**Si5Ge6Sn (P3m1): choosing the biaxial strain in the (0001) plane to reach a given density**

At what biaxial strain in the (0001) plane does the density of Si5Ge6Sn (P3m1) come to 4.169 g/cm³, within 0.020 g/cm³? Calculations with r2SCAN in VASP provide the answer. I could run the calculations only at the following settings: -3, -1.5, 0, +1.5 and +3 %.

The starting point was 0 %, where the value came out as 4.270 g/cm³. The last result was too high, and because stretching a crystal usually lowers its density, the following run used +3 %. It returned 4.057 g/cm³. The last two runs, joined by a straight line, point to about +1.4 %. I therefore calculated at +1.5 % and obtained 4.162 g/cm³. This is within the tolerance, so the search ended there after three runs.